Which of 8 crystals that contain indium has a band gap of 1.38 eV, within 0.07 eV? Candidates are calculated one at a time with PBE using Quantum ESPRESSO 7.5. Geometries were taken from a PBEsol relaxation done beforehand.

Below is the mean atomic mass of each candidate, known before the search.

| candidate | structure | mean atomic mass (u) |
|---|---|---|
| Sc2GaInB2N6 | C2 | 31.68 |
| Al2In2Sb3As | Cmm2 | 90.48 |
| InAu2 | P6_3/mmc | 169.59 |
| Ga2InAsP2 | I-4m2 | 65.19 |
| Ga3InSb3As | Cm | 95.52 |
| LuGa2InO6 | R3 | 52.52 |
| YAl3In2N6 | Cm | 40.29 |
| ScGaInBN4 | P2/m | 37.04 |

The choice of candidate relies on earlier results for crystals that contain indium. In those results, the band gap is mostly smaller where the mean atomic mass is higher.

The first crystal tried is Ga2InAsP2, with a band gap of 0.78 eV.

The value is too low. The next crystal, ScGaInBN4, has a lower mean atomic mass of 37.04 u. The result is 1.41 eV.

This matches the target of 1.38 eV within the tolerance. The search ends with this crystal.